Which of 10 crystals that contain germanium has a band gap of 0.77 eV, within 0.10 eV? Candidates are calculated one after another with HSE06 in PySCF. Relaxed structures served as input, obtained beforehand with PBEsol. Known values of mean atomic mass for all candidates are listed below.

\begin{tabular}{lr}
\hline
candidate & mean atomic mass (u) \\
\hline
HfGeO4 (Cmmm) & 52.52 \\
SiGe5 (P3m1) & 65.21 \\
ZnGe2SnN4 (Cm) & 48.17 \\
HfGeO4 (P-4m2) & 52.52 \\
TiNiGe (half-Heusler) & 59.73 \\
CaGe2 (CdI2 type) & 61.78 \\
Ge3Sn (P-6m2) & 84.15 \\
Ge3Sn (P3m1) & 84.15 \\
SiGe6Sn (P3m1) & 72.82 \\
ZnGeAs2 (I-42d) & 71.96 \\
\hline
\end{tabular}

Earlier results for crystals that contain germanium show that those with a higher mean atomic mass mostly have a smaller band gap. This guides the choice among the candidates.

1. For SiGe6Sn, the first candidate, the calculation gives 0.00 eV.
2. The value is below the target. A candidate with a lower mean atomic mass, SiGe5 at 65.21 u, gives 0.91 eV.
3. With the result too high, ZnGeAs2 is chosen for its higher mean atomic mass of 71.96 u. It returns 0.84 eV.

This crystal matches the target of 0.77 eV and is the one that was looked for. The search ends after three runs.